### Crystals of space group Cm screened for a target Debye temperature

The task is to find a crystal among 12 crystals of space group Cm whose Debye temperature is 462 K. A deviation of 20 K is allowed. We calculate one candidate after another with PET-OMat-S in UPET. The table below lists the mean nearest-neighbour distance of each candidate from earlier calculations.

```json
[
  {"candidate": "Zn4Be2Te2Se3S", "mean nearest-neighbour distance (Å)": 2.37},
  {"candidate": "Al4In2As3P3", "mean nearest-neighbour distance (Å)": 2.45},
  {"candidate": "Al2Ni3Sb2", "mean nearest-neighbour distance (Å)": 2.50},
  {"candidate": "Ga2In2Sb3As", "mean nearest-neighbour distance (Å)": 2.64},
  {"candidate": "YGa5N6", "mean nearest-neighbour distance (Å)": 1.98},
  {"candidate": "Al3GaIn2N6", "mean nearest-neighbour distance (Å)": 1.95},
  {"candidate": "YSc2InN4", "mean nearest-neighbour distance (Å)": 2.28},
  {"candidate": "Si8Ge2SnC", "mean nearest-neighbour distance (Å)": 2.25},
  {"candidate": "AlGa2In2As5", "mean nearest-neighbour distance (Å)": 2.52},
  {"candidate": "Si3Ge3Sn2", "mean nearest-neighbour distance (Å)": 2.49},
  {"candidate": "Ge2Sn2Te3Se", "mean nearest-neighbour distance (Å)": 2.83},
  {"candidate": "CoIr2Ru", "mean nearest-neighbour distance (Å)": 2.63}
]
```

Earlier data on crystals of space group Cm help here. In these, the Debye temperature is mostly lower where the mean nearest-neighbour distance is larger. This tells us which candidate to try.

The first candidate is Ga2In2Sb3As. Its Debye temperature comes out as 219 K. Too low. We move to a smaller mean nearest-neighbour distance and choose Si8Ge2SnC (2.25 Å). The result is 468 K. This is the crystal we were looking for. The search stops here.